Problem: find one of 12 crystals that contain tellurium with a maximum atomic spin moment of 1.745 μB, allowing 0.100 μB. Calculations use PBEsol in Quantum ESPRESSO, one candidate at a time. From earlier calculations, the candidates have the following volume per atom:

```json
[
  {"candidate": "MnCdTe2", "structure": "R3m", "volume per atom (Å³)": 32.363},
  {"candidate": "MnZnTe2", "structure": "P-3m1", "volume per atom (Å³)": 22.810},
  {"candidate": "CrPtTe2", "structure": "P-3m1", "volume per atom (Å³)": 21.104},
  {"candidate": "FeTe", "structure": "Cmcm", "volume per atom (Å³)": 17.419},
  {"candidate": "V2TeSe", "structure": "P-6m2", "volume per atom (Å³)": 18.613},
  {"candidate": "MnTeS", "structure": "Pca2_1", "volume per atom (Å³)": 17.010},
  {"candidate": "FeTe", "structure": "NiAs type", "volume per atom (Å³)": 17.811},
  {"candidate": "MgMnTeSe", "structure": "Pmm2", "volume per atom (Å³)": 28.353},
  {"candidate": "CdFeTeO", "structure": "Pmmm", "volume per atom (Å³)": 18.030},
  {"candidate": "Mn3RuTe8", "structure": "R-3", "volume per atom (Å³)": 21.215},
  {"candidate": "Mn5CdTe", "structure": "P4/mmm", "volume per atom (Å³)": 15.720},
  {"candidate": "VTe", "structure": "Cmcm", "volume per atom (Å³)": 20.728}
]
```

For crystals that contain tellurium, earlier results indicate that the maximum atomic spin moment is mostly larger where the volume per atom is larger. The choice of candidates follows this trend.

The first run concerns CdFeTeO and gives 2.926 μB. The value exceeds the target, so the choice moves to a smaller volume per atom. MnTeS (17.010 Å³) gives 1.133 μB. From the last two results, a linear estimate gives a volume per atom of roughly 17.358 Å³. Among the candidates left, FeTe (Cmcm) is nearest with 17.419 Å³. The result is 1.393 μB. The result falls short of the target. We therefore choose FeTe (NiAs type), whose volume per atom is larger (17.811 Å³), and obtain 1.820 μB. The condition is satisfied, and the search is complete after four runs.